HfSnSe2S2 (Cm): finding the biaxial strain in the (001) plane that gives the wanted mean nearest-neighbour distance

This entry records a search over biaxial strain in the (001) plane for HfSnSe2S2 (Cm). The target is a mean nearest-neighbour distance of 2.588 Å, within 0.001 Å, and each run is a PBEsol calculation in VASP. The available runs cover 0, +0.8, +1.6 and +2.4 % and nothing in between.

The run at 0 % comes out at 2.579 Å. At this point the value was too low, and it is known that stretching a crystal usually moves its atoms apart. Following that, I tried +0.8 %, which gave 2.582 Å.

Drawing a straight line through the last two results puts the target at about +2.40 %. At +2.4 %, the nearest setting I can use, the result is 2.588 Å. This lies close enough to the target of 2.588 Å, and I stopped after three runs.

Below is the full set of runs mentioned above, from first to last.

```
strain (%)  mean nearest-neighbour distance (Å)
0                                         2.579
0.8                                       2.582
2.4                                       2.588
```